**Finding the thickness of a hydrogen-capped film with (110) faces that gives GeSn (zinc blende) a target ionisation energy**

To find the thickness of a hydrogen-capped film with (110) faces that brings the ionisation energy of GeSn (zinc blende) to 4.40 eV (within 0.02 eV), I ran a series of PBEsol calculations in GPAW 26.7.0. For this I'm restricted to runs at 4.3, 6.5, 8.7 and 10.8 Å.

I started at 8.7 Å and got 4.47 eV. This is above the target, but one run isn't enough to know where to go, so the second run was at 4.3 Å, giving 4.88 eV. That moves the value the wrong way, so I went to 10.8 Å instead. The result is 4.40 eV. That falls inside the tolerance, and the search took three runs in total.

To sum up, here is each run in the sequence I carried them out:

| thickness (Å) | ionisation energy (eV) |
|---|---|
| 8.7 | 4.47 |
| 4.3 | 4.88 |
| 10.8 | 4.40 |